**Searching crystals that contain indium for a target minimum direct gap**

Among 8 crystals that contain indium, we look for a minimum direct gap of 1.444 eV within 0.030 eV. Candidates are run one after another with G0W0@PBE in VASP 6.6.1. Prior to these calculations, each structure was relaxed using r2SCAN+D3(BJ).

Below, every candidate appears with its known mean atomic mass.

| candidate | mean atomic mass (u) |
|---|---|
| Ga2In2Se3S (P3m1) | 80 |
| InBPN (P-6m2) | 43 |
| GaInSe2 (P-6m2) | 86 |
| InSbSe3 (R3m) | 95 |
| ScInSe3 (P3m1) | 79 |
| GaIn3Te4 (P3m1) | 116 |
| InSe (P6_3/mmc) | 97 |
| In4TeSeS2 (P3m1) | 91 |

For crystals that contain indium, earlier results mostly pair a higher mean atomic mass with a smaller minimum direct gap. Candidates are picked with this in mind. First up is InSbSe3: 0.833 eV. Below target, so we choose a lower mean atomic mass. ScInSe3 (79 u) gives 2.141 eV. A straight line through the last two results puts the target at a mean atomic mass of about 88 u. Of the candidates left, GaInSe2 comes nearest with 86 u, and it gives 1.382 eV. The linear estimate from the last two results is a mean atomic mass of about 85 u. Ga2In2Se3S, with 80 u, is nearest among those left and gives 1.434 eV. That matches the target of 1.444 eV, and the search among crystals stops here.